Share of Ru replaced by Os required for a target band gap in RuP2 (Pnnm)

The share of Ru replaced by Os at which the band gap of RuP2 (Pnnm) reaches 0.71 eV, within 0.02 eV, is sought by calculations with PBEsol in the unnamed code. Runs are restricted to 0, 25, 50, 75 and 100 %.

The search is started at 50 %, where 0.66 eV is obtained. This is too low, and one run does not show which way to go, so a second run is made at 0 %. It gives 0.47 eV. Since the last step was in the wrong direction, 100 % is tried instead. It yields 0.80 eV. By linear estimate, the target should be reached at about 73 %. The next run is therefore made at 75 %, which gives 0.72 eV. The target of 0.71 eV is thereby met within the tolerance. No further runs are needed.

All runs described above are listed below in the order in which they were made.

\begin{tabular}{lr}
\hline
share replaced (\%) & band gap (eV) \\
\hline
50 & 0.66 \\
0 & 0.47 \\
100 & 0.80 \\
75 & 0.72 \\
\hline
\end{tabular}